The question addressed here is at which pressure the lattice parameter c of MoTeO6 (P4/mmm) reaches 7.5322 Å, within 0.0040 Å. It is answered by PBEsol calculations in VASP. Only the settings 0, 1.5, 3 and 6 GPa are accessible to the calculations.

Starting at 0 GPa, the calculation returns 7.5702 Å.

The current value is too high. It is known that pressure usually shortens the lattice parameters. The search therefore moves to 3 GPa, which yields 7.5322 Å.

Since this is within the tolerance, the search terminates here, having required two runs.